## Finding the biaxial strain in its plane at which NiCl2 (single layer) reaches the wanted maximum zone-centre phonon frequency without LO shift

At which biaxial strain in its plane does the maximum zone-centre phonon frequency without LO shift of NiCl2 (single layer) come to 293 cm⁻¹, within 1 cm⁻¹? We answer this with r2SCAN calculations in the unnamed plane-wave code. Calculations can be run at -1.2, 0, +1.2 and +2.4 % and at no other settings.

We start at −1.2 % and obtain 295 cm⁻¹. Since the first run, at an extreme setting, came out too high, settings on only one side are left. Next: +1.2 %, giving 283 cm⁻¹. The results at −1.2 % and +1.2 % bracket the target. A run at 0 %, between the two, gives 289 cm⁻¹. The target of 293 cm⁻¹ lies between the results for −1.2 % and 0 %, which are neighbouring settings, but neither result is within tolerance. The closest is −1.2 %, with 295 cm⁻¹. A straight line between the two results reaches the target at about −0.8 %.